### Pressure needed for a chosen band gap in Ta3VO10 (Pm)

For Ta3VO10 (Pm), we look for the pressure that brings the band gap to 1.85 eV, to within 0.01 eV, using r2SCAN calculations in GPAW. The available settings are limited to 0, 5, 10, 15 and 20 GPa.

First up is 0 GPa, giving 1.75 eV.

Run one used an extreme setting, and its value was too low. That leaves settings on one side only, and 10 GPa comes next, giving 1.85 eV. Close enough to 1.85 eV, so no further runs are needed.